**Which of the crystals that contain palladium has the wanted Debye temperature**

Among 11 crystals that contain palladium, we look for a Debye temperature of 239.3 K, within 8.0 K. Calculations with MACE-MPA-0 in MACE handle one candidate at a time.

The volume per atom of every candidate is known from previous calculations. Here they are.

```
candidate,volume per atom (Å³)
Al3Pd2Pt2Ge (P1),14.82
Ni2PdPt (Cmmm),13.29
Co3Pd3PtW (P-4m2),13.74
Pd2SiGe (Pmm2),14.98
TiCo2PdSi8 (P4/mmm),14.49
Ni2PdSn4 (P1),19.31
Co5NiPd (Cm),11.69
Ni3Pd (Imm2),12.17
NiPd3Pt2Ge3 (Pm),15.02
Ag2Hg4Pd3 (Fmm2),18.74
Pd3PtSi4 (Amm2),14.18
```

Earlier results for crystals that contain palladium show a pattern. Those with a larger volume per atom mostly have a lower Debye temperature. That helps steer the search.

The first calculation is for Pd2SiGe. It yields 296.5 K. This is above the target. A candidate with a larger volume per atom should help, and NiPd3Pt2Ge3 has one, at 15.02 Å³. Its result is 241.5 K. The result falls within the tolerance. This is the crystal the search set out to find.